## Pressure as a handle on the density of states near the Fermi level of LaZn (CsCl type)

The goal is to find the pressure at which the density of states near the Fermi level for LaZn (CsCl type) comes to 0.924 states/eV per atom, within 0.004 states/eV per atom. I ran PBEsol calculations in Quantum ESPRESSO at several settings. For reference, the setup only allows runs at 0, 2, 4 and 6 GPa.

At 0 GPa, the first calculation comes out at 1.006 states/eV per atom.

That first value was too high, and because it came from the setting at the edge of the range, there's just one direction left to try. 4 GPa came next and gave 0.945 states/eV per atom.

Going by a straight line through the previous two points, the target should be near 5.4 GPa. At 6 GPa, the nearest setting on offer, the result is 0.924 states/eV per atom.

This one is inside the tolerance, which ends the search.